Of 9 crystals of space group P-4m2 that contain tungsten, which reaches a shear modulus of 142.7 GPa, within 3.0 GPa? Calculations with PBEsol in the unnamed code answer this, one candidate at a time. Earlier calculations provide the volume per atom listed below for each candidate.

| candidate | volume per atom (Å³) |
|---|---|
| WSiC2 | 11.693 |
| Al2W5Mo | 15.145 |
| Al2WMo5 | 14.942 |
| NbAl2W5 | 15.438 |
| VWC2 | 11.915 |
| TiAl2W5 | 15.215 |
| TaW7 | 16.146 |
| TaAl2W5 | 15.456 |
| WGeC2 | 12.670 |

For crystals of space group P-4m2 that contain tungsten, earlier results link a larger volume per atom to a higher shear modulus in most cases. The choice follows this rule.

1. The search starts with Al2WMo5, which gives 134.3 GPa.
2. The result lies below the target, so NbAl2W5 is tried next, as its volume per atom is larger (15.438 Å³). It gives 141.4 GPa.

This is within the tolerance, and the search stops at this crystal after two runs.